Which crystal should we pick? The candidates are 14 crystals of two elements. The goal is a density of states near the Fermi level of 0.503 states/eV per atom, within 0.060 states/eV per atom. We compute the density of states near the Fermi level of each candidate separately, with PBE in Quantum ESPRESSO. The crystal structures were relaxed beforehand, with r2SCAN. Below is the known mean atomic mass of each candidate.

```
candidate,structure,mean atomic mass (u)
NbN,P6_3/mmc,53.5
CuMo,P4/nmm,79.7
TaNb,P4/nmm,136.9
Si5C3,Cm,22.1
Pd4Se,P-42_1c,100.9
AlMo,P3m1,61.5
NbAg,P4/nmm,100.4
InN,rock salt,64.4
NbC,P6_3/mmc,52.5
TiW,CsCl type,115.9
NbP,P6_3/mmc,61.9
Al3Au,P6_3/mmc,69.5
LaGe,Pnma,105.8
TiW,R-3m,115.9
```

Among crystals of two elements, a higher mean atomic mass mostly goes with a higher density of states near the Fermi level. This guides our choice.

We start with LaGe. The result is 0.855 states/eV per atom. Above the target, so the next candidate should have a lower mean atomic mass. CuMo, at 79.7 u, gives 0.617 states/eV per atom. Fit a straight line to the last two points. The target falls at a mean atomic mass of roughly 67.2 u. We pick Al3Au (69.5 u), the nearest one left. We get 0.447 states/eV per atom. That is our crystal. In total we made three runs.